# Selection among crystals that contain platinum by effective electron mass

Here the aim was an effective electron mass of 0.778 mₑ, within 0.070 mₑ, among 11 crystals that contain platinum. Each candidate was calculated in turn at the rSCAN level in VASP 6.6.1.

As a starting point, the following table gives the band gap of each candidate from earlier calculations.

```
candidate              band gap (eV)
HfPtSi (half-Heusler)            1.5
PtS (P4_2/mmc)                   0.7
ZnPt3O6 (Cmmm)                   0.5
CdPt3O6 (Cmmm)                   0.4
HgPt3O6 (Cmmm)                   0.3
Ti4PdPt3Si3Sn (R3m)              1.0
Ti4PdPt3Sn4 (P-43m)              0.8
Ti4PdPt3Si2Sn2 (Cmm2)            0.9
Ti4PdPt3Si4 (P-43m)              1.0
HfPtGe (half-Heusler)            1.3
Ti4PdPt3SiSn3 (R3m)              0.9
```

Among crystals that contain platinum, a larger band gap has mostly gone with a smaller effective electron mass in earlier results. The search was guided by this relation.

We began with ZnPt3O6, whose effective electron mass comes out as 1.652 mₑ. Next, PtS was chosen for its larger band gap of 0.7 eV, since the previous value was too high. It yields 1.067 mₑ. Following the linear estimate of about 0.8 eV for the band gap, the next candidate was Ti4PdPt3Sn4 (0.8 eV), which yields 1.261 mₑ. Contrary to expectation, Ti4PdPt3Sn4 brought the result further away. Other factors besides the band gap play a role, and the search goes on. Being too high, the value calls for a larger band gap. For Ti4PdPt3Si2Sn2, with 0.9 eV, the result is 1.627 mₑ. Against the expected trend, Ti4PdPt3Si2Sn2 moved the result further from the target. Since the band gap does not account for everything, we continued. With the value above the target, we turned to Ti4PdPt3Si3Sn, whose band gap is larger at 1.0 eV, giving 0.777 mₑ. With this result within the tolerance, the crystal meets the target of 0.778 mₑ, and no further candidates were examined.